At which pressure does the minimum direct gap of CaMgSO (R3m) come to 2.21 eV? The answer is found by calculations with PBEsol in GPAW 26.7.0. A deviation of up to 0.01 eV is accepted. Calculations are restricted to the settings 0, 2.5, 5 and 7.5 GPa.

The search starts at 0 GPa. The result is 2.09 eV.

With 5 GPa, the second run gives 2.21 eV. It is chosen because the first run, made at the end of the range, gave a value that is too low. Only one side of the range was left to search. This meets the tolerance. The workflow ends the search.